## Finding the biaxial strain in the (0001) plane that gives TaS2 (R3m) a chosen strain normal to the plane

The question here is at which biaxial strain in the (0001) plane the strain normal to the plane of TaS2 (R3m) reaches 0.658 %, within 0.070 %. We answer it with rVV10 calculations in the unnamed code. Keep in mind that runs are possible only at -2, -1, +1 and +2 %, and at no other setting.

First we try −1 %. The result is 0.342 %. The value so far is too low. We know that a crystal that is stretched in a plane usually gets thinner across it, so the next setting should be on the side this points to. That is −2 %, and it gives 0.672 %.

This result is close enough to the target of 0.658 %, which ends the search. Interpolating between the runs, the value of exactly 0.658 % would sit at about −1.96 %.